I want the biaxial strain in the (001) plane at which BaSr2Ti3O9 (Cmmm) has a mean nearest-neighbour distance of 2.1280 Å, to within 0.0020 Å. The runs are PBEsol calculations in GPAW 26.7.0. The settings available to me are -1, 0, +1 and +2 %, and no others.

The first setting I try is 0 %. Result: 2.1155 Å. The value so far is too low. Since stretching a crystal usually moves its atoms apart, I moved to +1 %, which gives 2.1270 Å. The run at +1 % gives 2.1270 Å, which meets the target. I stop here after two runs.